Data for sheets that contain tellurium: locating a given interlayer binding energy

The aim is to find which of 11 sheets that contain tellurium has an interlayer binding energy of 0.27 J/m², to within 0.01 J/m². The interlayer binding energy is calculated with LDA in CP2K 2026.2, one candidate at a time.

Earlier calculations provide the layer spacing of every candidate, as listed in the following table.

| candidate | form | layer spacing (Å) |
|---|---|---|
| GeBi2Te4 | parallel, Te over Te | 14.91 |
| TiTe2 | parallel, Te over Te | 7.30 |
| VTe2 | parallel, Te over Te | 7.46 |
| MoTeSe | turned 180°, Te over Mo | 6.66 |
| TiTeSe | parallel, Se over Se | 6.27 |
| MoTe2 | turned 180°, Te over a hollow | 7.13 |
| Bi2Te3 | parallel, Te over Te | 11.28 |
| Sc2GeTe2Se2 | parallel, Se over Te | 14.22 |
| GaInTe2 | parallel, Te over a hollow | 8.51 |
| BiSbTeSe2 | parallel, Se over Se | 10.60 |
| InTe | turned 180°, Te over Te | 9.62 |

Among sheets that contain tellurium, a larger layer spacing has mostly gone with a lower interlayer binding energy in earlier results, and the choice of candidates is guided by this. For TiTe2, the first candidate, the interlayer binding energy comes out at 0.13 J/m². The result is below the target, which points to a crystal with a smaller layer spacing. MoTeSe, whose layer spacing is 6.66 Å, gives 0.26 J/m². This crystal matches the target within the tolerance and is the one sought.